Question: which of the 11 crystals of space group R-3m that contain iodine has an elastic constant C12 of 8 GPa, within 1 GPa? The elastic constant C12 is calculated with PET-MAD-S 1.6 in UPET 0.3.1, one candidate at a time.

Values of formation energy from earlier calculations are as follows.

```
candidate   formation energy (eV/atom)
KNaI2                           -1.718
BaSrI2F2                        -2.942
Cd2AsI                          -0.361
Li4AgI5                         -1.280
Li4IN                           -0.783
Na3LiI4                         -1.577
Zn2AsI                          -0.223
Hg2AsI                          -0.018
Cs2Rb2PI                        -0.818
Pb2IN                            0.030
Cs3RbI2Br2                      -2.000
```

Earlier results for crystals of space group R-3m that contain iodine show that those with a higher formation energy mostly have a higher elastic constant C12. This guides the choice among the candidates.

1. Starting with Zn2AsI, the elastic constant C12 comes out as 41 GPa.
2. Too high, so a crystal with a lower formation energy is next: Cs3RbI2Br2, with formation energy -2.000 eV/atom. It gives 5 GPa.
3. The linear estimate for the formation energy is about -1.852 eV/atom, and of the remaining candidates KNaI2 comes nearest, with -1.718 eV/atom. It gives 8 GPa.

The target is 8 GPa, and this crystal meets it. Total: three runs.